The search seeks, among 12 silver-doped crystals that contain platinum, one with a change in volume per atom of 1.126 % to within 0.080 %, calculating each candidate in turn with EAM in LAMMPS.

Earlier calculations give the following distances to the site's neighbours for the candidates.

```
candidate,crystal structure,defect,mean distance to neighbours (Å)
CuPt7,Fm-3m,"Ag-doped, cell of 32 atoms",2.790
PtMo3,Pm-3n,"Ag-doped, cell of 32 atoms",2.835
Pt,fcc,"Ag-doped, cell of 27 atoms",2.785
CuPt,R-3m,"Ag-doped, cell of 32 atoms",2.655
MgPd2Pt5,I4/mmm,"Ag-doped, cell of 32 atoms",2.769
Fe6PdPt,P4/mmm,"Ag-doped, cell of 32 atoms",2.648
AuPt3,Cmmm,"Ag-doped, cell of 32 atoms",2.797
AuPt7,Fm-3m,"Ag-doped, cell of 32 atoms",2.805
Al4CuPt3,R3,"Ag-doped, cell of 32 atoms",2.687
Au3Pt5,I4/mmm,"Ag-doped, cell of 32 atoms",2.812
TiPt3,Cu3Au type,"Ag-doped, cell of 32 atoms",2.816
Al4CuPt,P4/mmm,"Ag-doped, cell of 24 atoms",2.642
```

Candidates are selected according to a trend among silver-doped crystals that contain platinum: earlier results show that a larger distance to the site's neighbours mostly goes with a smaller change in volume per atom.

Starting with Ag-doped Au3Pt5, the result is -0.349 %. Too low, so the search turns to a smaller distance to the site's neighbours, choosing Ag-doped Al4CuPt3 (2.687 Å), which gives 1.181 %. It is thus the crystal sought, found after two runs.